Screening crystals of space group Pmm2 that contain selenium for a target lattice parameter a

Which of 11 crystals of space group Pmm2 that contain selenium has a lattice parameter a of 4.688 Å, within 0.040 Å? The lattice parameter a is calculated with PET-MAD-S 1.6 in UPET 0.3.1, one candidate at a time.

The mean atomic mass of each candidate is already known:

| candidate | mean atomic mass (u) |
|---|---|
| InCuSeS | 72.35 |
| AlCuSeS | 50.39 |
| CsLaTeSe | 119.60 |
| Hg4TeSe3 | 145.86 |
| GaCuSeS | 61.08 |
| Sn2Pb2TeSeS2 | 115.31 |
| TiZnSeC | 51.06 |
| Zn4TeSe2S | 72.39 |
| TlCuSeS | 94.74 |
| Ge4Te2SeS | 82.09 |
| ZnHgTeSe | 118.14 |

Earlier results for crystals of space group Pmm2 that contain selenium show that those with a higher mean atomic mass mostly have a larger lattice parameter a. This guides the choice here.

AlCuSeS is run first and yields 3.752 Å. The result falls short, so the search moves to a higher mean atomic mass: CsLaTeSe (119.60 u) yields 4.778 Å. On a straight line through the last two points, the target lies near a mean atomic mass of 113.53 u. Sn2Pb2TeSeS2 (115.31 u) is nearest and yields 4.221 Å. To bring the value up, ZnHgTeSe follows, whose mean atomic mass of 118.14 u is higher. Result: 4.275 Å. After four runs, the search stops without a result. The results so far and the rule behind the search put the mean atomic mass of the wanted crystal between 118.14 u and 119.60 u. No untried candidate lies in that range. The closest result was CsLaTeSe, with 4.778 Å.